Calculations with PBEsol in GPAW 26.7.0 are used to locate the biaxial strain in its plane at which HfTeSe (single layer) has a film height of 3.29 Å, within 0.01 Å. Calculations are available only at 0, +1.5, +3 and +6 %.

The search starts at 0 %, where the result is 3.34 Å. A value that is too high at the extreme setting of the range leaves only one direction open. The search continued with +3 % and obtained 3.23 Å. A straight line through the last two runs reaches the target at about +1.4 %. The nearest available setting is +1.5 %, which gives 3.30 Å. The search ends at +1.5 % with a value of 3.30 Å, which lies within the tolerance.